Matching a chosen net spin moment per atom outside the frozen 4f shells among crystals that contain iron: a worked exercise

Exercise: search 9 crystals that contain iron for a net spin moment per atom outside the frozen 4f shells of 1.07 μB. The tolerance is 0.04 μB. We calculate one candidate at a time with PBE in VASP 6.6.1.

The table lists the volume per atom of each candidate. These values come from earlier calculations.

```
candidate    structure  volume per atom (Å³)
Ho8Ga3Fe        P6_3mc                  24.7
Tm2Fe3RuGe4      P-4m2                  16.4
PrFe4P12          Im-3                  14.0
SmTbFe          P2_1/c                  24.2
SmCr2Fe4Sb6       Cmcm                  18.4
TmMn3FeC        P6/mmm                  12.6
Pr4Fe3RuSi4      P-4m2                  19.9
TbFe11W           Imm2                  13.0
Sm6Mg2AlFe3     P6_3cm                  23.6
```

For crystals that contain iron, earlier results link the volume per atom to the net spin moment per atom outside the frozen 4f shells. A larger volume per atom mostly comes with a smaller net spin moment per atom outside the frozen 4f shells. The search follows this trend.

The search begins with Pr4Fe3RuSi4, which gives 0.03 μB. The last result lies below the target. We pick TmMn3FeC, since its volume per atom of 12.6 Å³ is smaller. Its result is 1.10 μB. This is within the tolerance. So this crystal is the one we were looking for.